The question is which pressure brings the minimum direct gap of Zn2CdHgS4 (P3m1) to 0.66 eV, within 0.01 eV. Calculations with PBE in GPAW with local orbitals answer it. The set of possible settings is limited to 0, 2, 4, 6 and 8 GPa.

The search starts at 2 GPa. The result is 0.72 eV. The result lies above the target. With one point, the trend is unknown. The next run, at 4 GPa, gives 0.77 eV. A straight line through the last two runs reaches the target near -0.4 GPa. The nearest available setting is 0 GPa. It gives 0.66 eV. This matches the target within the tolerance. The search ends here.